We need the share of Si replaced by Sn that brings the volume per atom of SiC (wurtzite) to 10.72 Å³, within 0.30 Å³. Runs are made with MACE-MPA-0 in MACE. The calculations cover 0, 16.7, 66.7, 83.3 and 100 %. No other settings are available.

The first run is at 100 %. It gives 16.31 Å³. The first run used a setting at the end of the range. Its result was too high. Only settings on one side remain. The next run uses 83.3 %. It gives 15.31 Å³. By a straight line through the last two results, the target lies at about 7 %. Closest setting: 0 %. It gives 10.62 Å³. The target was 10.72 Å³. This result is within the tolerance, so the search stops.